# Finding the biaxial strain in the (010) plane that gives CoNi3Si4 (Pm) a target density of states near the Fermi level

Question: at which biaxial strain in the (010) plane does the density of states near the Fermi level of CoNi3Si4 (Pm) come to 0.296 states/eV per atom, within 0.005 states/eV per atom? I answer it with PBE calculations in GPAW 26.7.0. My choice is limited to 0, +1.5, +3 and +4.5 %.

The first run, at +3 %, gives 0.333 states/eV per atom. Above the target. To find the direction, I add a run at +4.5 %. It gives 0.374 states/eV per atom.

A linear estimate gives about +1.6 %. I take +1.5 %, the nearest setting, and get 0.296 states/eV per atom. That meets the target of 0.296 states/eV per atom, and I end the search.